The search covers 11 crystals of three elements, with a target density of 4.124 g/cm³ and a tolerance of 0.100 g/cm³. The density of one candidate at a time is calculated with PBEsol in SIESTA 5.4.2. The mean atomic mass of each candidate is already known and is listed below.

```
candidate,structure,mean atomic mass (u)
SnS2O6,Pa-3,30.98
NbV3O8,P2/m,31.14
NbV2C,Cmcm,51.70
Ta2MoO8,Cmm2,53.26
TiTa3Co8,P3m1,88.52
Mg4Te3Se,Pm-3m,69.87
CaCuO2,P4/mmm,33.91
FeCO3,R-3c,23.17
Sn3Se2S,Immm,91.02
LaTiO3,P3m1,46.95
ZrTi3Si4,Pm,43.40
```

In earlier results for crystals of three elements, the density is mostly higher when the mean atomic mass is higher. This relation is used to select the next candidate. For Sn3Se2S, the first candidate, the density comes out as 5.802 g/cm³. This is above the target, so the next candidate has a lower mean atomic mass: Mg4Te3Se, with a mean atomic mass of 69.87 u. It gives 4.655 g/cm³. A straight line through the last two results puts the target at a mean atomic mass of about 60.08 u. Of the remaining candidates, Ta2MoO8 comes nearest (53.26 u) and gives 6.410 g/cm³. Against the rule of thumb, Ta2MoO8 moved the result away from the target. The mean atomic mass is therefore not the only factor, and the search goes on. Since the value exceeds the target, a crystal with a lower mean atomic mass is chosen next. This is NbV3O8, at 31.14 u, which gives 5.025 g/cm³. With the result too high, the search turns to a lower mean atomic mass. FeCO3, with 23.17 u, gives 4.112 g/cm³. The search ends here, since this crystal meets the target within the tolerance.